The aim is to find, by calculation with r2SCAN in the unnamed code, the biaxial strain in the (10-10) plane for which the mean nearest-neighbour distance of MgZnSe2 (R3m) equals 2.4969 Å within 0.0010 Å. Calculations are available at 0, +0.8, +1.6 and +2.4 % and at no other settings.

We begin at 0 %, where the calculation yields 2.4905 Å. It is known that stretching a crystal usually moves its atoms apart. Given a value that is too low, the search turns to +0.8 %, where the result is 2.4971 Å. Since this falls within the tolerance, the search is complete. If the runs are interpolated, the setting for exactly 2.4969 Å comes out at about +0.776 %.